Target: a work function of 3.5 eV (within 0.1 eV) among 10 films that contain hafnium. Candidates are calculated one at a time with PBEsol using GPAW 26.7.0. Known mean nearest-neighbour distance of the candidates, from earlier calculations:

| candidate | crystal structure | film | mean nearest-neighbour distance (Å) |
|---|---|---|---|
| ScHf2C3(10-10) | P-3m1 | 8.5 Å | 2.17 |
| Hf4ZnAu(100) | C2/m | 11.4 Å | 2.86 |
| ZrHfC2(11-20) | R-3m | 9.8 Å | 2.22 |
| ZrHfSe4(11-20) | R-3m | 9.9 Å | 2.62 |
| HfTiSi2(010) | Pmc2_1 | 15.3 Å | 2.51 |
| HfTiSi2Ge2(100) | C2 | 6.5 Å | 2.59 |
| HfWC(11-20) | P3m1 | 6.2 Å | 2.09 |
| HfMoSi(010) | Pnma | 5.2 Å | 2.57 |
| HfTa3(010) | Cmmm | 4.7 Å | 2.74 |
| HfTiNb2C4(010) | C2/m | 7.9 Å | 2.13 |

Among films that contain hafnium, a larger mean nearest-neighbour distance has mostly gone with a larger work function in earlier results. The choice of the next candidate relies on this, within films that contain hafnium only.

HfTa3(010) comes first and gives 4.6 eV. The next candidate, HfTiNb2C4(010), has a smaller mean nearest-neighbour distance of 2.13 Å and gives 3.8 eV. Too high: the search moves to a smaller mean nearest-neighbour distance, choosing HfWC(11-20) (2.09 Å). The result is 3.5 eV. This matches the target of 3.5 eV within the tolerance, so the crystal is the one looked for.